Which of 10 crystals that contain rubidium has a transverse speed of sound of 1.897 km/s, within 0.070 km/s? We calculate the transverse speed of sound for one candidate at a time with PBEsol in VASP. The following table gives the known volume per atom of the candidates. All values are from earlier calculations.

| candidate | structure | volume per atom (Å³) |
|---|---|---|
| RbAlC2O6 | R-3 | 12.2 |
| Rb2PdBr6 | Fm-3m | 30.5 |
| RbMgBi | P4/nmm | 35.1 |
| RbBiTe2 | R-3m | 37.8 |
| RbClF2 | R-3m | 19.0 |
| Rb2Ca2BrCl5 | Cmmm | 31.1 |
| RbHf2InO6 | P4/mmm | 14.8 |
| Cs3RbCl4 | Pm-3m | 39.8 |
| Rb2SeCl6 | Fm-3m | 27.5 |
| RbLaSe2 | R-3m | 33.0 |

For crystals that contain rubidium, earlier results link the two properties. Those with a larger volume per atom mostly have a lower transverse speed of sound. The next candidate is chosen on this basis.

The search begins with Rb2Ca2BrCl5, which gives 2.097 km/s. This is too high. So a crystal with a larger volume per atom is next: RbMgBi, with 35.1 Å³. It gives 1.587 km/s. Linear estimate: a volume per atom of about 32.7 Å³. Nearest remaining candidate: RbLaSe2 (33.0 Å³). Result: 2.033 km/s. The search ends without a match. Based on the results so far and the search rule, the wanted crystal should have a volume per atom between 33.0 Å³ and 35.1 Å³. No untried candidate has a volume per atom in that range. The closest result was for RbLaSe2, with 2.033 km/s.